# NiSe (NiAs type): setting the density by adjusting the pressure

To find the pressure at which NiSe (NiAs type) has a density of 8.13 g/cm³ (within 0.02 g/cm³), I did a series of PBEsol runs with VASP. I should mention that I'm limited to 0, 2.5, 5 and 7.5 GPa, and runs at any other setting aren't possible.

Starting at 0 GPa, I obtained 7.76 g/cm³. So far the value had come out too low. As pressure raises the density, the sensible next step was 5 GPa, and that run gave 8.02 g/cm³. Fitting a straight line to the last two runs points to about 7.1 GPa. The run at 7.5 GPa, as close to that as the settings allow, gave 8.14 g/cm³. That falls within the tolerance, so no further runs were needed.